A crystal with a maximum zone-centre phonon frequency without LO shift of 401.0 cm⁻¹, to within 20.0 cm⁻¹, is to be found among 13 crystals of two elements. Each candidate is calculated in turn with PBE in VASP.

Earlier calculations provide the mean nearest-neighbour distance of every candidate. The values are shown below.

```
candidate    structure  mean nearest-neighbour distance (Å)
YZr            WC type                               3.3377
Ni3Au       Cu3Au type                               2.6157
SnO2          I4_1/amd                               2.0873
YP           rock salt                               2.8344
AgCl       zinc blende                               2.6206
Bi2O3            P-3m1                               2.4071
Li2O             Pn-3m                               1.8069
ZnO             P6_3mc                               2.0036
FeS2              Pnnm                               2.2278
NaSb            P4/mmm                               3.2969
RbI          CsCl type                               3.8876
GaFe3       Cu3Au type                               2.5852
VO2           I4_1/amd                               1.9249
```

Among crystals of two elements, a larger mean nearest-neighbour distance has mostly been found together with a lower maximum zone-centre phonon frequency without LO shift in earlier results, and the selection was guided accordingly.

1. The calculation for the first candidate, AgCl, yields 120.6 cm⁻¹.
2. With the result too low, Li2O is taken next, as its mean nearest-neighbour distance of 1.8069 Å is smaller. It gives 734.9 cm⁻¹.
3. A straight line through the last two results puts the target at a mean nearest-neighbour distance of about 2.2492 Å. Of the remaining candidates, FeS2 comes closest with 2.2278 Å, and it gives 454.4 cm⁻¹.
4. The straight line through the two latest results indicates a mean nearest-neighbour distance of about 2.3079 Å. Among those left, Bi2O3, at 2.4071 Å, is nearest. It yields 404.6 cm⁻¹.

The target 401.0 cm⁻¹ is thereby met, so this crystal was taken as the one looked for.